### Finding a target density of states near the Fermi level among crystals that contain tantalum

We are looking for a crystal among 8 crystals that contain tantalum whose density of states near the Fermi level is 0.42 states/eV per atom, give or take 0.01 states/eV per atom. Each candidate is calculated separately with PBEsol in SIESTA. We start from the volume per atom of each candidate, which earlier calculations provide. The table shows the values.

| candidate | structure | volume per atom (Å³) |
|---|---|---|
| TaNb2C3 | Immm | 11.1 |
| TaW2MoC4 | Pmm2 | 10.5 |
| TaNb2P3 | Immm | 15.9 |
| TaW2CN2 | P-6m2 | 10.3 |
| TaNi3Si3Ge | Pm | 13.3 |
| TaAlCuAg | P4mm | 14.9 |
| TaVN2 | P-6m2 | 9.6 |
| TaWC2 | R-3m | 10.6 |

For crystals that contain tantalum, earlier results suggest that the volume per atom and the density of states near the Fermi level rise together: a larger volume per atom mostly means a higher density of states near the Fermi level. The choice of candidate follows this rule.

Our first candidate, TaW2MoC4, gives a density of states near the Fermi level of 0.36 states/eV per atom. The value is below the target, so we go to a larger volume per atom. TaNb2C3, with 11.1 Å³, gives 0.33 states/eV per atom. The result for TaNb2C3 breaks the rule of thumb, a reminder that the volume per atom is not the only factor. The search continues. Since the result is too low, the next candidate should have a larger volume per atom. We take TaNi3Si3Ge (13.3 Å³) and get 0.42 states/eV per atom. This is the crystal we were looking for, so the search stops here.